### Searching over strain along a shortest lattice vector under uniaxial stress for a target mean nearest-neighbour distance in MgSnS2 (single layer)

Our question: at what strain along a shortest lattice vector under uniaxial stress does the mean nearest-neighbour distance of MgSnS2 (single layer) reach 2.4753 Å, within 0.0007 Å? We answer it with LDA calculations in SIESTA. The available settings are 0, +1, +2 and +4 %. No values in between can be computed here.

Our starting point is 0 %. There the value is 2.4825 Å. We started at the extreme setting. The value was too high. So we can only move in one direction, and +1 % comes next. It gives 2.4785 Å. From a straight line through the last two results, we expect the target near +1.8 %. The nearest setting on offer is +2 %. There we get 2.4748 Å. This is within the tolerance, and the search ends. In total we made three runs.

The runs above are summarised below. Read the table from top to bottom to follow the order of work.

| strain (%) | mean nearest-neighbour distance (Å) |
|---|---|
| 0 | 2.4825 |
| 1 | 2.4785 |
| 2 | 2.4748 |